The task is to find the biaxial strain in the (0001) plane at which TaP (WC type) has a maximum zone-centre phonon frequency without LO shift of 369 cm⁻¹, to within 1 cm⁻¹. The calculations use r2SCAN in VASP. The available settings are -1.2, 0, +1.2 and +2.4 %, and no others can be used for a run.

At 0 %, the starting point, the result is 366 cm⁻¹. We are below the target and need a second point to find the direction. At +2.4 % the result is 358 cm⁻¹. Drawing a straight line through the last two points, we expect the target at about -0.9 %. At -1.2 %, the nearest setting we can use, the result is 369 cm⁻¹. This is close enough to 369 cm⁻¹, so the search is complete after three runs.

The following table summarises the runs discussed so far, from first to last.

\begin{tabular}{lr}
\hline
strain (\%) & max. phonon at Γ, no LO shift (cm⁻¹) \\
\hline
0 & 366 \\
2.4 & 358 \\
-1.2 & 369 \\
\hline
\end{tabular}